Tuning the density of Bi (R-3m) by biaxial strain in the (11-20) plane

The aim is to find the biaxial strain in the (11-20) plane that gives Bi (R-3m) a density of 9.411 g/cm³, to within 0.020 g/cm³. Runs with HSE06 in the unnamed plane-wave code settle the question. Runs are available only at the following settings: -1.6, -0.8, 0, +0.8 and +1.6 %.

Starting at 0 %, the calculation gives 9.638 g/cm³. The value so far is too high. Since stretching a crystal usually lowers its density, the next setting to try is +1.6 %, and it gives 9.424 g/cm³. That falls within the tolerance, which completes the search in two runs.